### Search over thickness of a film with (10-10) faces for a target ionisation energy of AlP (wurtzite)

Calculations with vdW-DF-cx in Quantum ESPRESSO 7.5 are used to find the thickness of a film with (10-10) faces at which the ionisation energy of AlP (wurtzite) comes to 5.764 eV, within 0.004 eV. The crystal structures had been relaxed with PBE before these calculations were made. Calculations can be carried out only at the following settings: 6.7, 10.1, 13.5 and 16.8 Å.

A first run was made at 16.8 Å, giving 5.755 eV. The first run used an extreme setting and gave too low a value. The search can therefore proceed in one direction only, and 13.5 Å is selected next. The result is 5.764 eV. The tolerance is met, so the search is ended here.